This search goes through 11 crystals that contain hafnium, calculating the band gap of each in turn with HSEsol in VASP 6.6.1, until one reaches 4.91 eV within 0.20 eV. Before the calculations, each structure was relaxed with PBEsol.

Each candidate's mean atomic mass is known in advance and listed below.

| candidate | structure | mean atomic mass (u) |
|---|---|---|
| HfSnSe2S2 | C2 | 87 |
| HfTiPb2O6 | P4mm | 74 |
| HfTiO4 | I4_1md | 48 |
| HfVSe4 | Pc | 91 |
| Ba2ZrHf2TiPb2O12 | Fmmm | 69 |
| ZrHf2SiO8 | I-4m2 | 50 |
| ZrHf2TiO8 | I-4 | 52 |
| ZrHfN2 | P4/mmm | 74 |
| HfTiPb2O6 | Pmm2 | 74 |
| Sc2HfSiO7 | Cm | 37 |
| HfWN2 | P4/mmm | 98 |

Among crystals that contain hafnium, earlier results show that a higher mean atomic mass mostly goes with a smaller band gap, and the choice follows this. For HfVSe4, the first candidate, the band gap is 0.00 eV. Since the result falls short of the target, ZrHf2SiO8 follows, with a lower mean atomic mass of 50 u, and yields 5.73 eV. From the last two results, a straight line points to a mean atomic mass near 56 u. Running ZrHf2TiO8, at 52 u, gives 5.01 eV. This is the crystal that was looked for. It meets 4.91 eV, and the search needed three runs.